Nb2IrRuO8 (Cmmm): setting the mean nearest-neighbour distance through the choice of strain along [010] under uniaxial stress

Which strain along [010] under uniaxial stress brings the mean nearest-neighbour distance of Nb2IrRuO8 (Cmmm) to 2.0198 Å, within 0.0007 Å? Calculations with PBE in VASP 6.6.1 can answer this. Runs are possible at -3, -1.5, 0, +1.5 and +3 % and at no other settings.

At -3 %, the calculation gives 1.9986 Å.

At this point the result is too low. It is known that stretching a crystal usually moves its atoms apart, so the search moves to -1.5 %. This gives 2.0098 Å.

Drawing a straight line through the two most recent points puts the target near -0.2 %, so the next run is at 0 %, the closest setting available, and it yields 2.0183 Å.

The direction was correct but the step too short, so I went on to +1.5 %, which gave 2.0202 Å.

The result is within the tolerance, which ends the search after four runs.

For reference, interpolation between the calculated points puts the exact value of 2.0198 Å at roughly +1.18 %.

The table that follows lists each of the runs described above, in the order in which they were carried out.

```
strain (%)  mean nearest-neighbour distance (Å)
-3                                       1.9986
-1.5                                     2.0098
0                                        2.0183
1.5                                      2.0202
```